Task for In2Si2O7 (C2/m): tune the biaxial strain in the (001) plane until the density hits 4.97 g/cm³, within 0.01 g/cm³. All runs use PET-MAD-S 1.6 in UPET. The only settings we can calculate are -2, -1, 0, +1 and +2 %.

We begin with 0 %, which yields 5.01 g/cm³. We know that stretching a crystal usually lowers its density. With the value too high, the next setting is +1 %, and it returns 4.97 g/cm³. The value is close enough to 4.97 g/cm³, so the search closes after two runs.